Which share of Ta replaced by Nb puts the bulk modulus of TaC (rock salt) where we want it

The question is at which share of Ta replaced by Nb the bulk modulus of TaC (rock salt) reaches 325 GPa, within 1 GPa. I answered it with r2SCAN calculations in the unnamed plane-wave code. For this one, runs can be done at 0, 25, 50, 75 and 100 % and nowhere in between.

I started at 100 %, which gives 312 GPa. The first run already used the setting at the end of the range, and the value came out too low. That leaves only the settings on one side to try, so the next run was 75 %. It gave 319 GPa. From the last two results, a straight line hits the target at roughly 54 %. The nearest setting, 50 %, gives 325 GPa. That meets the target within the tolerance, and the search ends here.